SrCa2P2O8 (R-3m): strain along [0001] under uniaxial stress required for a target mean nearest-neighbour distance

Calculations with PBEsol in Quantum ESPRESSO 7.5 serve to find the strain along [0001] under uniaxial stress at which the mean nearest-neighbour distance of SrCa2P2O8 (R-3m) equals 1.7564 Å within 0.0009 Å. Calculations are available only at 0, +1.2, +2.4 and +3.6 %.

A first calculation at 0 % gives 1.7390 Å. The result is too low, and because stretching a crystal usually moves its atoms apart, the search moves to +1.2 %, where the value is 1.7451 Å. Drawn through the last two runs, a straight line meets the target at about +3.4 %. The next run is at +3.6 %, the nearest setting, and gives 1.7570 Å. This is close enough to the target, and three runs suffice.